## A crystal with a chosen volume per atom from among crystals that contain gold

Among 11 crystals that contain gold, we look for one whose volume per atom comes to 22.12 Å³ within 0.70 Å³, calculating the volume per atom with PET-MAD-S 1.6+D3(BJ) in UPET 0.3.1 for one candidate after another. The mean atomic mass is already known for every candidate and is listed in the table below.

```json
[
  {"candidate": "AuAsF4", "structure": "Cmmm", "mean atomic mass (u)": 57.98},
  {"candidate": "AuCl3", "structure": "P2_1/c", "mean atomic mass (u)": 75.83},
  {"candidate": "K5AuBiP", "structure": "P6_3mc", "mean atomic mass (u)": 79.05},
  {"candidate": "ScAuCl4", "structure": "C2/m", "mean atomic mass (u)": 63.95},
  {"candidate": "Au2BrCl", "structure": "I-4m2", "mean atomic mass (u)": 127.32},
  {"candidate": "AuI", "structure": "P4_2/ncm", "mean atomic mass (u)": 161.94},
  {"candidate": "NaAuSe", "structure": "P4/nmm", "mean atomic mass (u)": 99.64},
  {"candidate": "AlGaAu2S4", "structure": "I-4", "mean atomic mass (u)": 77.36},
  {"candidate": "AuPF4", "structure": "Cmmm", "mean atomic mass (u)": 50.66},
  {"candidate": "LuAuH2F2", "structure": "R3m", "mean atomic mass (u)": 68.66},
  {"candidate": "GaInAu2S4", "structure": "I-42m", "mean atomic mass (u)": 88.34}
]
```

The candidates are chosen with a rule drawn from earlier results for crystals that contain gold, in which those with a higher mean atomic mass have mostly shown a larger volume per atom. Taking AuI as the first candidate, we obtain a volume per atom of 31.60 Å³. This is too high, so a crystal with a lower mean atomic mass comes next: NaAuSe, whose mean atomic mass is 99.64 u. It gives 22.95 Å³. A linear estimate through the last two points gives a mean atomic mass of about 93.66 u for the target. The remaining candidate closest to this is GaInAu2S4, with 88.34 u, and the calculation gives 22.19 Å³. The value lies within the tolerance, so this is the crystal the search was meant to find.